Looking through crystals that contain rhenium for the required volume per atom

This search covers 12 crystals that contain rhenium. The target is a volume per atom of 20.5 Å³, with a tolerance of 0.6 Å³, and I calculate the candidates singly with r2SCAN+rVV10 in the unnamed code.

The candidates are listed below with their known values of mean atomic mass.

```
candidate,structure,mean atomic mass (u)
Sr2LiReO6,P4/mmm,46.44
CoRe3,P6_3/mmc,154.39
ReMo3S8,Pmm2,60.88
Re2Mo2Te7Se,Pm,128.04
ReMo3Te8,Pmm2,124.57
ReMo3Se8,Pmm2,92.15
Cu2ReCl6,R-3,58.44
ReTe2,P6_3/mmc,147.14
Sr2LiReO6,Fm-3m,46.44
Ta2Re2Te7Se,P3m1,142.21
ReMo3O12,Pm,41.63
Re3WO12,Pmm2,58.40
```

To choose the next candidate, I relied on earlier results for crystals that contain rhenium: in these, a higher mean atomic mass mostly comes with a larger volume per atom. I started with ReMo3Te8. Its volume per atom comes out as 25.6 Å³. Above target, so the next candidate is ReMo3Se8, with a lower mean atomic mass of 92.15 u. It gives 20.6 Å³. With this result, I have found the crystal I was looking for, after two runs.